For AlAsO3 (R3m), the goal is a minimum direct gap of 4.39 eV within 0.01 eV, and the pressure that gives it is sought through PW91 calculations in SIESTA. The crystal structures had been relaxed with PBE before these calculations. The available settings were limited to 0, 1.5, 3, 4.5 and 6 GPa.

With the setting at 0 GPa, the first result is 4.50 eV. A value above the target came from the very first run, which used an extreme setting. Only the settings on the opposite side are left, and 1.5 GPa is tried next, giving 4.47 eV. From a linear estimate through the last two runs, the target lies near 5.5 GPa, so the next run is at 6 GPa, the closest setting available. It gives 4.38 eV. With this value inside the tolerance, the search stops after three runs.